# Search over biaxial strain in the (0001) plane for a target product of resistivity and mean free path in MoB2 (R-3m)

The search described below seeks the biaxial strain in the (0001) plane at which MoB2 (R-3m) has a product of resistivity and mean free path of 8.87 ×10⁻¹⁶ Ω m², within 0.02 ×10⁻¹⁶ Ω m², with every run done with PBEsol in the unnamed plane-wave code. Runs are available at 0, +0.5, +1 and +1.5 % and at no other settings, which means the setting in question can only be one of these.

At 0 %, the first value obtained is 8.72 ×10⁻¹⁶ Ω m². The first run sat at one end of the available settings, and its value came out too low. That left settings on one side only, so the search moved to +1 %, which gave 9.06 ×10⁻¹⁶ Ω m². Drawing a straight line through the two most recent points puts the target at roughly +0.44 %, and the run at +0.5 %, the nearest available setting, yields 8.87 ×10⁻¹⁶ Ω m². That is close enough to 8.87 ×10⁻¹⁶ Ω m² to fall within the tolerance, and no further runs were needed.